The search covers 8 crystals that contain lanthanum. Target: a formation energy of -2.76 eV/atom, tolerance 0.10 eV/atom. Each candidate is calculated separately with MACE-MPA-0 in MACE 0.3.16.

For each candidate, mean nearest-neighbour distance is already available from earlier calculations:

| candidate | structure | mean nearest-neighbour distance (Å) |
|---|---|---|
| La3Lu3Ga2O10 | Fmm2 | 2.141 |
| LaTiGe | P4/nmm | 2.852 |
| LaLu3Al4O12 | Im-3m | 1.999 |
| Sr2LaTiO6 | Fm-3m | 2.204 |
| La2AlGaO6 | R-3 | 2.035 |
| La2CeH9 | P-3m1 | 2.352 |
| LaAuSb2 | P4/nmm | 3.070 |
| La2InNi2 | P4/mbm | 2.819 |

The choice of candidate follows a trend seen in earlier results for crystals that contain lanthanum. There, a larger mean nearest-neighbour distance mostly comes with a higher formation energy.

Candidate 1: LaLu3Al4O12. Result: -3.33 eV/atom.

To raise the value, a crystal with a larger mean nearest-neighbour distance is taken: Sr2LaTiO6, at 2.204 Å. Its result is -2.93 eV/atom.

Joining the last two results by a straight line gives a mean nearest-neighbour distance of roughly 2.291 Å for the target. The closest candidate left is La2CeH9, with 2.352 Å. It gives -0.63 eV/atom.

After three runs, the search ends with no crystal found. On the evidence and the guiding rule, the required mean nearest-neighbour distance lies between 2.204 Å and 2.352 Å, and no remaining candidate has a mean nearest-neighbour distance in that range. The nearest value obtained was that of Sr2LaTiO6, -2.93 eV/atom.